**Tuning the volume per atom of YSc2N3 (C2/m) by strain along [010] under uniaxial stress**

Target: a volume per atom of 12.047 Å³ for YSc2N3 (C2/m), within 0.010 Å³. Calculations with LDA in VASP search over strain along [010] under uniaxial stress. Available settings for runs: -1.5, -0.75, 0, +0.75 and +1.5 %, and none in between.

Run one: 0 %, with 11.943 Å³. So far the result is too low, and stretching a crystal usually gives it more volume. The search therefore moves to +1.5 %: 12.050 Å³. The result lies within tolerance, and the search is complete after two runs.